The aim of this numerical experiment is to find the strain along [010] under uniaxial stress at which the volume per atom of MgZn6O7 (C2/m) reaches 9.772 Å³, within 0.009 Å³, using PBEsol calculations in VASP 6.6.1. Runs are available at -2.4, -1.2, 0, +1.2 and +2.4 % and at no other setting.

We begin at 0 %, where the calculation yields 9.701 Å³.

As the current result is too low and stretching a crystal usually gives it more volume, the search continues on the side this indicates, with +1.2 %. That run gives 9.747 Å³.

Drawing a straight line through the two most recent results, we estimate that the target is reached near +1.9 %. We therefore run at +2.4 %, the closest available setting, and obtain 9.793 Å³.

No available setting meets the tolerance. The target of 9.772 Å³ lies between the results for the neighbouring settings +1.2 % and +2.4 %, but neither comes close enough. The closer of the two is +2.4 %, with 9.793 Å³, and a straight line between the two results reaches the target at about +1.9 %.